Out of 10 films with (100) faces that contain antimony, which one has a work function of 4.1 eV, within 0.1 eV? We calculate work function one candidate at a time with PBE in VASP 6.6.1.

From earlier calculations we already know the mean nearest-neighbour distance for every candidate. The table lists them.

| candidate | crystal structure | film | mean nearest-neighbour distance (Å) |
|---|---|---|---|
| FeRh2Sb(100) | I4/mmm | 4.0 Å | 2.5980 |
| GaSb(100) | I-4m2 | 13.9 Å | 2.8444 |
| La4BiSb(100) | I4mm | 7.0 Å | 3.3201 |
| LaSbTe(100) | P4/nmm | 6.6 Å | 3.1513 |
| BiSbTe3(100) | Immm | 9.1 Å | 2.9106 |
| CoSbS(100) | Pmn2_1 | 7.3 Å | 2.2441 |
| AlNi2Sb(100) | Pmn2_1 | 7.7 Å | 2.4581 |
| Cu2Sb(100) | P4/nmm | 8.1 Å | 2.5597 |
| La2Sb(100) | I4/mmm | 7.0 Å | 3.3063 |
| Al2SnSb3(100) | – | 9 Å, Al at the surface | 3.0366 |

Looking at earlier results for films with (100) faces that contain antimony, we see that a larger mean nearest-neighbour distance usually comes with a smaller work function. That tells us where to look. We start with La2Sb(100), and its work function comes out at 2.8 eV. Too low. Next is FeRh2Sb(100), whose mean nearest-neighbour distance is smaller at 2.5980 Å, and it gives 4.5 eV. Fitting a straight line through the last two results, we'd want a mean nearest-neighbour distance of roughly 2.7647 Å. GaSb(100) comes closest among the rest at 2.8444 Å. It gives 4.2 eV. So GaSb(100) is our crystal, with 4.2 eV. That took three runs.